The strain along [110] under uniaxial stress at which ScTaPd6 (P4/mmm) attains a chosen transverse strain

Using VASP with PBEsol, we looked for the strain along [110] under uniaxial stress at which ScTaPd6 (P4/mmm) attains a transverse strain of −0.58 %, accepting results within 0.09 %. Runs are available at -3, -1.5, +1.5 and +3 % and at no other settings.

A first run at +1.5 % returns −0.43 %. The value so far is too high. Since a crystal that is stretched in one direction usually shrinks across it, the next run moved to +3 %, which gave −0.86 %. We could not find a setting within the tolerance of the target. The neighbouring settings +1.5 % and +3 % give results on either side of −0.58 %, and +1.5 % is the closer one at −0.43 %. A linear estimate between them reaches the target near +2.0 %.